**Biaxial strain in the (111) plane needed for a target Poisson's ratio in BAs (zinc blende)**

Goal: find the biaxial strain in the (111) plane at which BAs (zinc blende) has a Poisson's ratio of 0.1481, within 0.0020. We use PBEsol calculations in Quantum ESPRESSO 7.5. The data set covers -1.6, -0.8, 0, +0.8 and +1.6 % and no other settings.

We start at -1.6 %. This gives 0.1671.
At the end setting of the first run, the value was too high. So the search can only move one way. 0 % comes next, with a result of 0.1482.
The target is met at 0 %, with 0.1482, after two runs.